**A target minimum optical phonon frequency among crystals of space group P-4m2 that contain arsenic**

The goal is a crystal with a minimum optical phonon frequency of 37.77 cm⁻¹, within 8.00 cm⁻¹. The candidates are 13 crystals of space group P-4m2 that contain arsenic. We compute them one after another with PBEsol in Quantum ESPRESSO 7.5.

Known values of the bulk modulus, from earlier calculations, are listed for each candidate in the table.

```
candidate	bulk modulus (GPa)
Al2SbAs	61.65
In2SbAs	48.77
B2AsP	155.38
B2SbAs	119.62
Al4AsP3	83.12
Al4Bi3As	48.23
AlBAs2	95.63
Al3GaSb2As2	62.10
Al4As3P	75.55
Na2MgZnAs2	39.24
GaInAs2	61.42
B2AsN	206.09
In2AsN	83.32
```

The choice of candidates follows a trend in earlier results for crystals of space group P-4m2 that contain arsenic. There, a higher bulk modulus mostly comes with a higher minimum optical phonon frequency. GaInAs2 is calculated first. The result is 57.24 cm⁻¹. Since the value is above the target, we try In2SbAs, with a lower bulk modulus of 48.77 GPa. This gives 40.67 cm⁻¹. The search is complete after two runs, as this crystal meets the target within the tolerance.